The band gap of SrTe (rock salt) was calculated with GPAW at the HSE06@PBE level for several values of the strain along [001] under uniaxial stress, until a value of 2.290 eV was reached within 0.006 eV. The crystal structures had been relaxed beforehand with PBEsol. Only the settings -3, -2, -1 and 0 % could be sampled in the calculations.

A value of 2.403 eV resulted from the initial run at 0 %. The first run sat at the edge of the available settings and exceeded the target. The search therefore moved inward to −1 %, where the result was 2.368 eV. A linear estimate from the previous two runs suggests −3.2 %. Accordingly, −3 % was chosen as the nearest available setting, yielding 2.288 eV. The target of 2.290 eV is thus met within the tolerance, and the search was concluded after three runs.